**Search over pressure for a target product of resistivity and mean free path of HfB2 (P6/mmm)**

We search for the pressure that brings the product of resistivity and mean free path of HfB2 (P6/mmm) to 21.50 ×10⁻¹⁶ Ω m² ± 0.03 ×10⁻¹⁶ Ω m², using PBEsol in Quantum ESPRESSO 7.5. The accessible settings are limited to 0, 4, 8, 12 and 16 GPa.

The search begins at 12 GPa, with a result of 20.98 ×10⁻¹⁶ Ω m². With the value too low and only one point so far, the next calculation is placed at 8 GPa, which yields 21.17 ×10⁻¹⁶ Ω m². By a linear estimate, the target lies at about 1.1 GPa. The next run uses 0 GPa, the nearest available, and gives 21.49 ×10⁻¹⁶ Ω m². With the result this close to 21.50 ×10⁻¹⁶ Ω m², within the tolerance, no further runs are needed. The search took three runs.